At which strain along [11-20] under uniaxial stress does Ti2TaSiC2 (P-6m2) have a volume per atom of 12.360 Å³, within 0.007 Å³? To be answered by r2SCAN calculations in VASP. Runs are available only at -0.8, 0, +0.8 and +1.6 %.

First run at 0 % gives 12.277 Å³.

The result is too low, and stretching a crystal usually gives it more volume. That points to +1.6 %, which was run next and gives 12.364 Å³.

The result is close enough to 12.360 Å³. Search ends.

For reference: 12.360 Å³ exactly at about +1.526 % (interpolated).